### Searching crystals of space group Cmmm for a chosen Fermi velocity

Using PBE in VASP, we calculate the Fermi velocity of 9 crystals of space group Cmmm one at a time until one reaches 9.7 ×10⁵ m/s, within 0.1 ×10⁵ m/s.

The mean nearest-neighbour distance of every candidate is already known from earlier calculations and is collected below.

\begin{tabular}{lr}
\hline
candidate & mean nearest-neighbour distance (Å) \\
\hline
ZrTa & 2.95 \\
TaAg & 2.76 \\
CuPd3 & 2.72 \\
CoNi2Cu & 2.50 \\
CoNiPd2 & 2.64 \\
In3Sn & 3.35 \\
HfTa & 2.95 \\
CoNi2Ru & 2.51 \\
TiTa & 2.84 \\
\hline
\end{tabular}

Among crystals of space group Cmmm, a larger mean nearest-neighbour distance has mostly gone together with a higher Fermi velocity in earlier results, and the search makes use of this. A first calculation on HfTa yields 4.0 ×10⁵ m/s. That falls short of the target, which points to a larger mean nearest-neighbour distance. The next candidate is In3Sn (3.35 Å), and it yields 9.7 ×10⁵ m/s. The search thus ends with this crystal, which matches the target of 9.7 ×10⁵ m/s within the tolerance. In total it took two runs.